This search determines the share of Ru replaced by Cu that brings the entropy at 298 K of ScRu (CsCl type) to 32.1 J/(K·mol of atoms) (tolerance 0.2 J/(K·mol of atoms)). Each run is a PET-OMAD-S calculation in UPET 0.3.1. Runs are available only at 0, 25, 50, 75 and 100 %.

Run 1 at 25 %: 31.6 J/(K·mol of atoms).
This is too low, and one run does not show which way to go, so a second run is made at 75 %. It gives 34.1 J/(K·mol of atoms).
Since the runs at 25 % and 75 % bracket the target, 50 % is tried next and gives 32.4 J/(K·mol of atoms).
The search ends without a match. Results for 25 % and 50 %, adjacent settings, lie on either side of 32.1 J/(K·mol of atoms), both outside the tolerance. The nearest is 50 % at 32.4 J/(K·mol of atoms). Interpolating linearly gives about 41 %.